Finding a crystal with a chosen maximum zone-centre phonon frequency without LO shift among crystals that contain gallium

The task is to find, among 10 crystals that contain gallium, a crystal whose maximum zone-centre phonon frequency without LO shift is 497.0 cm⁻¹ within 20.0 cm⁻¹. The calculations use MACE-MPA-0 in MACE 0.3.16. They are done one candidate at a time. Earlier calculations give the bulk modulus of each candidate. The table lists these values.

```
candidate     structure  bulk modulus (GPa)
AlGa3Sb2N2           Cm               48.01
Ga2In2Sb3As         R3m               45.59
Al2Ga3Bi2As3        R3m               47.08
La2GaInNi8        P-6m2              120.99
Al6GaBiAs6          R3m               71.01
GaIn6As7             R3               53.40
Ga2InB2Sb5          R3m               54.05
ScGa3O6           P-3m1              173.57
LaGaInNi           Cmmm               67.17
GaAgO2            I-42d               90.59
```

We know something from earlier results. In crystals that contain gallium, the maximum zone-centre phonon frequency without LO shift is mostly higher when the bulk modulus is higher. The search uses this. The search begins with GaAgO2, which gives 670.0 cm⁻¹. We are above the target. We pick a crystal with a lower bulk modulus. That is Ga2In2Sb3As, with 45.59 GPa, and it gives 215.3 cm⁻¹. Linear estimate from the last two results: bulk modulus about 73.47 GPa. Closest remaining candidate Al6GaBiAs6 (71.01 GPa) gives 360.3 cm⁻¹. The search ends here without a match. From the results so far and the rule that guided the search, the wanted crystal should have a bulk modulus between 71.01 GPa and 90.59 GPa. None of the untried candidates has a bulk modulus in that range. The closest result was that of Al6GaBiAs6, at 360.3 cm⁻¹.